Finding a crystal with a target band gap among crystals that contain bromine

Using VASP 6.6.1 with HSE03, we calculate the band gap of 12 crystals that contain bromine one by one until one comes to 2.68 eV, within 0.20 eV. The crystal structures had been relaxed with PBEsol before these calculations. The table below lists the mean atomic mass of each candidate, which is already known:

```
candidate,mean atomic mass (u)
K2BrCl (P4/mmm),48.4
Rb2TeBr3Cl3 (R3m),71.6
CsPbI2Br (P4/mmm),134.8
CsCu2Br3 (Cmcm),83.3
Cs2Pb2Br3Cl3 (Pmmm),102.6
CuBr (rock salt),71.7
K2TeBr3Cl3 (R3m),61.3
Rb2InAgBr6 (Fm-3m),87.3
NaBr (rock salt),51.4
Na2IBrO6 (P2_1),34.9
Cs2SnPbI4Br2 (Pmmm),125.9
Cs2Pb2Br3Cl3 (P4mm),102.6
```

For crystals that contain bromine, earlier results link a higher mean atomic mass to a smaller band gap in most cases. Candidates are picked with this in mind.

1. First, Rb2InAgBr6: the result is 0.95 eV.
2. To raise the value, the next candidate has a lower mean atomic mass. This is NaBr at 51.4 u, giving 5.21 eV.
3. A straight line through the last two results puts the target at a mean atomic mass of about 72.7 u. Of the remaining candidates, CuBr comes nearest (71.7 u), and it gives 1.66 eV.
4. Linear estimate from the last two results: a mean atomic mass of about 65.9 u. The nearest remaining candidate, K2TeBr3Cl3 at 61.3 u, gives 2.67 eV.

The result is close enough to 2.68 eV, and this crystal completes the search.